Target: ionisation energy of 5.738 eV ± 0.050 eV among 8 films with (110) faces. Candidates are calculated one by one with r2SCAN+rVV10 in VASP 6.6.1. The calculations used structures previously relaxed with r2SCAN. Each candidate's band gap is already known from earlier calculations, as listed below.

```
candidate    crystal structure             film  band gap (eV)
Mg2SeS(110)             P4/mmm            5.3 Å           3.43
HgS(110)           zinc blende            4.2 Å           1.45
HgSe(110)          zinc blende           13.0 Å           0.50
AlN(110)           zinc blende            6.2 Å           2.96
GeO2(110)               rutile           15.6 Å           2.14
SiGe(110)          zinc blende  9.8 Å, H-capped           1.29
PbSe(110)            rock salt           13.2 Å           1.18
PbTe(110)            rock salt           11.4 Å           0.49
```

In earlier results for films with (110) faces, band gap and ionisation energy mostly rise together: a larger band gap goes with a higher ionisation energy. The next candidate is chosen on that basis. Run 1, GeO2(110): 8.178 eV. Above target. Next is PbTe(110), with a smaller band gap of 0.49 eV: 4.716 eV. A straight line through the last two results puts the target at a band gap of about 0.98 eV. Nearest remaining: PbSe(110) (1.18 eV), which gives 4.813 eV. Too low, so a crystal with a larger band gap is next: HgS(110) (band gap 1.45 eV). It gives 5.750 eV. This crystal matches the target within the tolerance, which ends the search after four runs.